How the pressure can be chosen to give HfTi5Si6 (Pmmm) a required density

We wish to determine the pressure that brings the density of HfTi5Si6 (Pmmm) to 5.723 g/cm³, to within 0.040 g/cm³. The calculations are made in UPET with PET-MAD-S 1.6. In the present case, a calculation can be run at 0, 5, 10 and 20 GPa only.

To begin with, we try 20 GPa, and the result is 6.191 g/cm³. The current value is too high. From physics we expect the following: pressure raises the density. Following this, we continue with 5 GPa and obtain 5.628 g/cm³. Since the results at 5 GPa and 20 GPa enclose the target, the next run is at 10 GPa, between the two. The result is 5.830 g/cm³. The search ends without a setting that meets the tolerance. The target of 5.723 g/cm³ lies between the results for 5 GPa and 10 GPa, which are neighbouring settings, but neither result is close enough. The closer of the two is 5 GPa, with 5.628 g/cm³. A straight line between the two results reaches the target at about 7.4 GPa.